In this example we wanted to know at which biaxial strain in the (0001) plane the volume per atom of GeSn4Te4Se (R3m) reached 28.85 Å³, within 0.05 Å³. We answered this with PET-OMAD-S calculations in UPET. We restricted ourselves to -1.2, 0, +1.2 and +2.4 %, because no calculations could be carried out at any other setting.

We began with a run at 0 %, which gave 28.99 Å³. We were too high at this stage. Since stretching a crystal usually gives it more volume, we moved to -1.2 %, on the side that should correct this. That run gave 28.75 Å³. The search finished with no match. Between the neighbouring settings -1.2 % and 0 % the result passed through the target of 28.85 Å³, but neither run came within the tolerance. The closer of the two was -1.2 %, which gave 28.75 Å³. A straight line through both results reached the target at about -0.7 %.